The task is to find which of 11 crystals of three elements reaches a mean nearest-neighbour distance of 2.00 Å ±0.03 Å. Candidates are run one by one with PBE in GPAW. Candidates and their known mean atomic mass:

```json
[
  {"candidate": "Hf4CN3", "structure": "Pmmm", "mean atomic mass (u)": 96.00},
  {"candidate": "MgZn3O4", "structure": "Pmm2", "mean atomic mass (u)": 35.56},
  {"candidate": "Na4Cl3F", "structure": "Pm-3m", "mean atomic mass (u)": 27.16},
  {"candidate": "YAlN2", "structure": "P3m1", "mean atomic mass (u)": 35.98},
  {"candidate": "CdPb3S4", "structure": "Pmmm", "mean atomic mass (u)": 107.78},
  {"candidate": "LaFe3Sn2", "structure": "P6/mmm", "mean atomic mass (u)": 90.64},
  {"candidate": "HfMoSi", "structure": "P3m1", "mean atomic mass (u)": 100.84},
  {"candidate": "TaNbN2", "structure": "P-6", "mean atomic mass (u)": 75.47},
  {"candidate": "Si12Ge3C", "structure": "R3", "mean atomic mass (u)": 35.43},
  {"candidate": "ZrWSe8", "structure": "P422", "mean atomic mass (u)": 90.68},
  {"candidate": "Pb3SeS2", "structure": "I4/mmm", "mean atomic mass (u)": 127.45}
]
```

For crystals of three elements, previous calculations show mean atomic mass and mean nearest-neighbour distance mostly rising together: a higher mean atomic mass, a larger mean nearest-neighbour distance. The choice follows from that.

I started with TaNbN2. Its mean nearest-neighbour distance comes out as 2.09 Å. Since the value is too high, the next candidate is YAlN2, whose mean atomic mass is lower (35.98 u). Result: 2.01 Å. It matches 2.00 Å, which ends the search after two runs.